The task is to find, among 9 crystals that contain carbon, a crystal whose elastic constant C44 is 194.5 GPa to within 7.0 GPa. Candidates are computed one by one with MACE-MPA-0 in MACE.

Earlier calculations give the following values of formation energy for the candidates.

```
candidate  structure  formation energy (eV/atom)
GeSnPb7C7       P3m1                        1.22
Ti4C3N         Pm-3m                       −1.11
ZnCS3           R-3c                        0.02
TiNbWC3         P3m1                       −0.48
HfTa3C2O2       P3m1                       −1.03
TaNbV2C4      P4/mmm                       −0.50
HfVC            P3m1                       −0.48
Hf2TiC2N        P3m1                       −1.27
Ti3W3C2N4       P3m1                       −0.82
```

Earlier results for crystals that contain carbon show that those with a higher formation energy mostly have a lower elastic constant C44. This guides the choice of the next candidate. For the first candidate, GeSnPb7C7, the calculation gives 5.1 GPa. That is too low, so next we take a crystal with a lower formation energy: TaNbV2C4, whose formation energy is −0.50 eV/atom. It gives 144.3 GPa. A straight line through the last two results puts the target at a formation energy of about −1.12 eV/atom. Of the candidates left, Ti4C3N comes nearest (−1.11 eV/atom), and it gives 191.3 GPa. The search is therefore over: this crystal meets the requirement.